For Cd2SeS (P-4m2), we search for the share of Cd replaced by Zn that yields a band gap of 0.72 eV within 0.04 eV, running PBE calculations in VASP. Only the settings 0, 25, 50, 75 and 100 % enter the calculations, so the answer must come from among them.

At 100 %, the first calculation yields 1.47 eV.

With the first run at the edge of the range and its value too high, every remaining candidate lies on one side. The search turns to 50 % and obtains 1.01 eV.

Drawing a straight line through the two latest results puts the target near 18 %. At 25 %, the closest setting on offer, the result is 0.81 eV.

Still short of the target after a step in the right direction, the search proceeds to 0 % and finds 0.70 eV.

The value now falls within the tolerance, which ends the search after four runs.

An interpolation between the runs locates exactly 0.72 eV near 4.5 %.